Here I determine the share of Zn replaced by Hg at which ZnTe (zinc blende) reaches a Debye temperature of 219.69 K, within 6.00 K, by calculation with PET-OMAD-S in UPET 0.3.1. Runs are only possible at 0, 25, 50, 75 and 100 %.

The first run, at 100 %, gives 109.04 K. I began with the setting at the end of the range. The value there is too low, so the remaining candidates all lie on one side, and I continue with 50 %, which gives 163.76 K. The direction was right, the step too small, so I try 25 % further on, which gives 189.88 K. The last step went the right way but not far enough, so I go on to 0 %. It gives 221.53 K. The result lies within the tolerance, and I end the search.

The table below lists every run I made, in the order I made them.

```
share replaced (%)  elastic Debye temperature (K)
100                                        109.04
50                                         163.76
25                                         189.88
0                                          221.53
```